**Searching crystals of space group P4/mmm that contain copper for one with the wanted maximum atomic spin moment**

Here is how I searched 11 crystals of space group P4/mmm that contain copper for a maximum atomic spin moment of 2.382 μB, to within 0.100 μB. Each candidate was calculated separately with PBE in GPAW 26.7.0. The crystal structures I started from were relaxed with PBEsol.

Earlier calculations give the density of states near the Fermi level for each candidate, as follows:

| candidate | DOS within 0.2 eV of the Fermi level (states/eV per atom) |
|---|---|
| FeCu | 0.64 |
| Nb2CoCu | 0.74 |
| NiCu | 0.91 |
| Cu2PtRh | 1.53 |
| TiCu2Au | 0.76 |
| BaMnCu2 | 0.66 |
| MnCu3N | 0.44 |
| Fe5CoCuPt | 0.84 |
| AlNi6Cu | 1.02 |
| FeCuPt2 | 0.74 |
| ScVCu2 | 0.95 |

Among crystals of space group P4/mmm that contain copper, a higher density of states near the Fermi level has mostly gone with a smaller maximum atomic spin moment in earlier results. I let that steer which candidate to try.

I began with AlNi6Cu and found a maximum atomic spin moment of 0.456 μB. That was too low. I tried FeCu next, with a density of states near the Fermi level of 0.64 states/eV per atom, which is lower, and found 2.428 μB. So this is the crystal I was looking for, and I stopped after two runs.